This section describes a search among 12 crystals that contain sodium for a transverse speed of sound of 3.048 km/s, allowing 0.080 km/s. Candidates are calculated one at a time with SevenNet-l3i5+D3(BJ) in SevenNet.

For each candidate, the volume per atom is already known from earlier calculations, and we list it below.

```
candidate      structure  volume per atom (Å³)
CsNaI2O8            R-3m                18.571
Na2InH4O4F        P4/nmm                12.397
NaNbO3               R3c                12.243
Na5Cl4F           I4/mmm                21.949
Na2InH4BrO4       P4/nmm                13.511
NaLaSn2O6         P4/mmm                13.375
NaYSn2O6          P4/mmm                13.006
Na2La2Si3O10      I4/mmm                10.647
Na2GeO2       P2_12_12_1                14.583
Na2NbBiO6             R3                12.684
NaAsSe2             R-3m                22.702
Na2PbO2       P2_12_12_1                16.474
```

Earlier results for crystals that contain sodium show that those with a larger volume per atom mostly have a lower transverse speed of sound. We use this to guide the choice among the candidates. We begin with Na2La2Si3O10, whose transverse speed of sound comes out at 3.628 km/s. Too high. Following the rule of thumb, we move to a larger volume per atom and calculate Na2InH4BrO4 (13.511 Å³), which gives 2.003 km/s. A straight line through the last two results puts the target at a volume per atom of about 11.669 Å³. Of the candidates left, NaNbO3 comes nearest, at 12.243 Å³, and it gives 3.004 km/s. Since the result falls within the tolerance, the search ends with this crystal.